The aim is to identify the biaxial strain in the (0001) plane for which Ti2Cr2AlN3 (P6_3mc) exhibits a density of states near the Fermi level of 0.60 states/eV per atom within 0.01 states/eV per atom. The calculations employ PBE as implemented in GPAW 26.7.0. The set of settings at which runs were possible comprises -4.5, -3, -1.5 and 0 % and no others.

We begin at 0 %, which gives 0.47 states/eV per atom. A result that is too low at the outermost setting leaves only one direction open. The subsequent run therefore used -3 %, for which the value was 0.53 states/eV per atom.

Moving further in the same direction, a run at -4.5 % is performed, giving 0.60 states/eV per atom. This value lies within the tolerance, and the search therefore ends after three runs.